Searching crystals that contain aluminium for a chosen formation energy

Which of 11 crystals that contain aluminium has a formation energy of -0.46 eV/atom, within 0.04 eV/atom? The formation energy is calculated with PET-OMat-S in UPET 0.3.1, one candidate at a time. Known values of the mean nearest-neighbour distance, from earlier calculations, are listed for each candidate below.

```
candidate           mean nearest-neighbour distance (Å)
Al3In2Sb4P (R3m)                                   2.64
Al3GaCu2 (Pmmm)                                    2.52
Al3AsP2 (Imm2)                                     2.40
CaAlSbS (R3m)                                      2.52
Al2GaP3 (Cmcm)                                     2.37
AlGa3In2Sb6 (Pmm2)                                 2.73
Al2InAsP2 (Imm2)                                   2.43
Al2GaInN4 (I-4)                                    1.95
Al3InPd2 (Fmm2)                                    2.65
Y4Sc3AlN8 (P2/m)                                   2.30
AlGa (Aem2)                                        2.54
```

For crystals that contain aluminium, earlier results show that the formation energy is mostly higher where the mean nearest-neighbour distance is larger. This helps in choosing which candidate to try.

The search starts with CaAlSbS, which gives -0.98 eV/atom. That is too low, so the next candidate has a larger mean nearest-neighbour distance: AlGa3In2Sb6, with 2.73 Å. It gives -0.12 eV/atom. By a linear estimate from the last two results, the target lies near a mean nearest-neighbour distance of 2.65 Å. The closest candidate left is Al3InPd2 (2.65 Å). It gives -0.46 eV/atom. This is the crystal the search was aiming for.